Here the goal is a volume per atom of 22.02 Å³ for KNaAl2Ge2 (P4mm), within 0.20 Å³, and the setting to vary is pressure. All runs use PBEsol in GPAW 26.7.0. Keep in mind that calculations could only be done for 0, 2, 4, 6 and 8 GPa.

First try: 8 GPa, which gives 19.76 Å³. Given that pressure lowers the volume per atom and that the result is too low, 6 GPa is next. That run returned 20.37 Å³. Linearly, the last two runs point to about 0.6 GPa. I used 0 GPa, the nearest setting, and got 23.48 Å³. Based on a straight line through the previous two runs, about 2.8 GPa should do it. Running at 2 GPa, the nearest option, gives 22.03 Å³. Close enough: the result is within tolerance, and four runs were needed in total.